# Tuning the density of TaFeSb (half-Heusler) by share of Sb replaced by Bi

TaFeSb (half-Heusler), density. Want 12.98 g/cm³, within 0.10 g/cm³. Will scan share of Sb replaced by Bi. r2SCAN calculations in VASP 6.6.1. We can compute at 0, 25, 50, 75 and 100 % and at no other settings.

Run 1, at 100 %, gives 13.43 g/cm³. The value from the first run was too high. That run was already at an end of the available settings. So the search moves to the one side left. Next is 50 %, with 12.50 g/cm³.

From a straight line through the last two results: about 76 %. Nearest setting, 75 %, gives 12.98 g/cm³. This meets the target of 12.98 g/cm³. Done after three runs.